Tuning the mean nearest-neighbour distance of GaIn4Sb5 (Imm2) by share of Sb replaced by As

The question addressed is which share of Sb replaced by As brings the mean nearest-neighbour distance of GaIn4Sb5 (Imm2) to 2.58 Å, within 0.01 Å. Answers are obtained from PBEsol calculations carried out in VASP. Within this study, a crystal can be evaluated at 0, 40, 60, 80 and 100 % only.

Starting at 0 %, one obtains 2.75 Å.

The initial calculation was made at an extreme setting and produced a value above the target. This leaves only settings on one side, and the search proceeds to 40 %, for which the result is 2.63 Å.

A linear estimate from the last two runs places the target near 57 %. The closest setting available is 60 %, which yields 2.61 Å.

The direction of the last step was correct, but its size was insufficient. At 100 %, further along, the result is 2.56 Å.

A linear estimate from the two latest runs gives approximately 84 %. The nearest available setting is 80 %, where the result is 2.58 Å.

This is within the tolerance around the target, and no further runs are needed. The search required five runs in total.